In search of the right strain along [100] under uniaxial stress: the minimum direct gap of SnSiO4 (Cmmm)

At which strain along [100] under uniaxial stress does the minimum direct gap of SnSiO4 (Cmmm) reach 1.764 eV, within 0.008 eV? Calculations with PBE in FLEUR are used to answer this question. Within this study, a crystal can be computed at -1, -0.5, 0, +0.5 and +1 % only.

Starting at 0 % gives a value of 1.801 eV.

This is too high, and a single run does not show which way to go, so a second run is made at -1 %. It gives 1.884 eV.

A straight line through the last two runs reaches the target at about +0.45 %. The nearest available setting is +0.5 %, which gives 1.760 eV.

The value is acceptably close to 1.764 eV, and no further runs are required.